A sequence of runs with PBEsol in SIESTA is carried out to identify the biaxial strain in the (010) plane at which the volume per atom of LiFePd2O4 (C2/m) equals 10.535 Å³ within 0.020 Å³. The settings considered here are restricted to 0, +1, +2 and +3 %.

Starting at 0 %, the calculation gives 10.122 Å³.

It is known that stretching a crystal usually gives it more volume. With the current value too low, the calculation was therefore repeated at +2 %, which yielded 10.395 Å³.

A linear estimate from the last two runs places the target near +3.0 %. The closest setting available is +3 %, and it yields 10.543 Å³.

The target is thus reached within the tolerance, and the search was completed after three runs.

For reference, the runs discussed above are collected in the table below in the sequence in which they were carried out.

| strain (%) | volume per atom (Å³) |
|---|---|
| 0 | 10.122 |
| 2 | 10.395 |
| 3 | 10.543 |